## Share of In replaced by Ga as a control on the density of InSb (zinc blende)

The task is to find the share of In replaced by Ga at which the density of InSb (zinc blende) reaches 5.713 g/cm³, within 0.005 g/cm³, using PBEsol calculations in GPAW 26.7.0. Only the settings 0, 25, 50, 75 and 100 % were available for the runs.

The search begins at 75 %, with a result of 5.616 g/cm³. A second run at 50 % is needed, because the value is too low and one point alone does not show the direction. It gives 5.666 g/cm³.

According to a straight line through the two latest runs, the target should be met near 27 %. The nearest setting, 25 %, gives 5.703 g/cm³. That step was in the right direction yet too small. Going further, to 0 %, gives 5.727 g/cm³. No available setting reaches the target of 5.713 g/cm³ within the tolerance. It lies between the results for the neighbouring settings 0 % and 25 %, but neither comes close enough. The closest is 25 %, with 5.703 g/cm³, and a straight line between the two results reaches 5.713 g/cm³ at about 15 %.